# Ni2PdPtSi4 (Pm): search over biaxial strain in the (100) plane for a target density

I want to find the biaxial strain in the (100) plane at which the density of Ni2PdPtSi4 (Pm) reaches 8.17 g/cm³, within 0.02 g/cm³, using PBEsol calculations in VASP 6.6.1. The settings open to me are -1.2, 0, +1.2 and +2.4 %, and nothing else.

Run 1 at 0 %: 8.30 g/cm³. The current value is too high, and stretching a crystal usually lowers its density. That points me to +1.2 %, which came out at 8.18 g/cm³. That matches 8.17 g/cm³ within tolerance. Done.